Picking one of the crystals of space group Pmma by its density of states near the Fermi level

Among 10 crystals of space group Pmma, we want one whose density of states near the Fermi level is 1.038 states/eV per atom, within 0.030 states/eV per atom. The density of states near the Fermi level comes from PBE calculations in CP2K, one crystal at a time. Earlier calculations provide one more number per candidate, the mean nearest-neighbour distance. See the table.

| candidate | mean nearest-neighbour distance (Å) |
|---|---|
| NbRh | 2.763 |
| PtSi | 2.558 |
| TaNbN2 | 2.212 |
| TaNbC2 | 2.238 |
| TaNbP2 | 2.539 |
| NbWCN | 2.162 |
| TiPt | 2.757 |
| NbCd | 2.836 |
| Si2GeSn | 2.485 |
| ZrTiGe2 | 2.723 |

Earlier results for crystals of space group Pmma show a pattern. Those with a larger mean nearest-neighbour distance mostly have a higher density of states near the Fermi level. This guides our choice.

1. We start with TaNbC2. Its density of states near the Fermi level comes out as 0.378 states/eV per atom.
2. This is too low. So we pick a crystal with a larger mean nearest-neighbour distance: ZrTiGe2, with 2.723 Å. It gives 0.488 states/eV per atom.
3. The result is too low. Next comes a crystal with a larger mean nearest-neighbour distance. We take NbRh (2.763 Å) and get 1.056 states/eV per atom.

The search ends here, after three runs. This is the crystal we looked for.